Question: which of the 11 crystals that contain aluminium has a maximum zone-centre phonon frequency without LO shift of 757.0 cm⁻¹, within 20.0 cm⁻¹? I calculate the maximum zone-centre phonon frequency without LO shift with SevenNet-l3i5 in SevenNet, one candidate at a time. For each candidate the volume per atom is already known from earlier calculations, as follows.

```
candidate    structure  volume per atom (Å³)
NbAlO4           I-4m2                 11.91
La2YAl3O9        P-3m1                 10.82
Al3BSb3As          R3m                 25.67
Al4CdCuO8        F-43m                 10.28
VAlCd4O8          P2/m                 12.03
Ti2TaNbAl12       Pmmm                 15.96
MgAlHC          P4/mmm                  9.58
AlGaCoPd          P4mm                 13.40
AlGa4N5           R-3m                  9.49
Y6Al2C           Fm-3m                 25.32
AlCo2Mo         P4/mmm                 12.45
```

I go by a trend from earlier results for crystals that contain aluminium: the ones with a larger volume per atom mostly have a lower maximum zone-centre phonon frequency without LO shift.

Run 1 is Al3BSb3As, giving 449.5 cm⁻¹. Below target, so I go to Ti2TaNbAl12, with a smaller volume per atom of 15.96 Å³, and get 340.6 cm⁻¹. The result for Ti2TaNbAl12 moved away from the target, against the rule of thumb, so volume per atom is not all that counts. I carry on. Since the value is too low, I pick AlGa4N5, whose volume per atom is smaller at 9.49 Å³. Result: 771.3 cm⁻¹. This is the crystal I was looking for, and the search ends after three runs.